**The pressure at which NbCu6Mo (P-6m2) attains a chosen density**

We next determine the pressure that gives NbCu6Mo (P-6m2) a density of 9.51 g/cm³, within 0.02 g/cm³, through a series of r2SCAN calculations in VASP. Runs are available at 0, 2, 4 and 8 GPa and at no other settings.

Beginning at 0 GPa, we find 9.12 g/cm³. The value so far is too low. Since pressure raises the density, the next run moved to 2 GPa, which gave 9.22 g/cm³.

A straight line through the last two runs reaches the target at about 7.8 GPa. The nearest available setting is 8 GPa, which gives 9.50 g/cm³. That result lies within the tolerance, and no further runs were needed. The search took three runs in total.